At which share of P replaced by Sb does the lattice parameter a of BP (zinc blende) come to 4.91 Å, within 0.04 Å? This is determined below with PBE in Quantum ESPRESSO 7.5. The settings considered here are restricted to 0, 25, 50, 75 and 100 %.

An initial run is made at 25 % and results in 4.73 Å. Since the value is too low and the direction of change is not yet known, a second calculation is carried out at 50 %, yielding 4.91 Å. The target is thus reached within the tolerance, and the search was completed after two runs.